We look for the strain along [100] under uniaxial stress that brings the density of ZrHfO4 (Cmmm) to 7.36 g/cm³, to within 0.01 g/cm³, calculating with PBEsol in VASP. Calculations were possible only at 0, +1, +2 and +3 %.

At +3 %, the first calculation gives 7.21 g/cm³.

The value so far is too low. Since stretching a crystal usually lowers its density, the next setting should lie on the side that corrects this, so we try +2 %, which gives 7.26 g/cm³.

From the last two runs, a linear estimate gives about 0.0 %. We take the nearest available setting, 0 %, and obtain 7.37 g/cm³.

The result is within the tolerance, so the search is complete after three runs in total.